The question is which of 9 crystals that contain indium reaches a band gap of 2.141 eV, within 0.080 eV. We answer it by calculating one candidate after the other with LDA in VASP 6.6.1.

We start from the mean atomic mass of the candidates, known in advance and given in the following table.

| candidate | mean atomic mass (u) |
|---|---|
| In2Au2PdSb (P-4m2) | 141.96 |
| YScAlInO6 (R3) | 37.17 |
| YMg4In (F-43m) | 50.16 |
| In4Sb2AsP (I-42m) | 101.09 |
| GaInAg2Te4 (Aem2) | 113.84 |
| ScInN2 (Pna2_1) | 46.95 |
| ScIn5N6 (P31m) | 58.59 |
| InBAsN (P-6m2) | 53.64 |
| AlIn2AsP2 (Imm2) | 65.58 |

To choose the next candidate, we use a trend seen in earlier results for crystals that contain indium: where the mean atomic mass is higher, the band gap is mostly smaller.

The first candidate is In2Au2PdSb, and its band gap comes out as 0.000 eV. The result is below the target. We therefore try In4Sb2AsP, with a lower mean atomic mass of 101.09 u, and obtain 0.000 eV. The value lies below the target. Moving to a lower mean atomic mass, we calculate ScInN2, whose mean atomic mass is 46.95 u, and get 2.109 eV. This crystal meets the requirement, which completes the search.